We want the energy above the undeformed crystal of Hf (hcp) to be 6.7 meV/atom, within 0.3 meV/atom. The question is which shear strain ε_xz gives this. Calculations with r2SCAN in the unnamed plane-wave code answer it. The allowed settings are +0.29, +0.57, +0.86, +1.14, +1.43, +1.71 and +2 %. We cannot run a calculation at any other setting.

First, a run at +1.71 %. This gives 4.8 meV/atom.

We have a value that is too low. It is known that the energy rises as the crystal is deformed further. This points to +2 % as the next setting. That run gives 6.5 meV/atom. The result lies within the tolerance. We are done after two runs.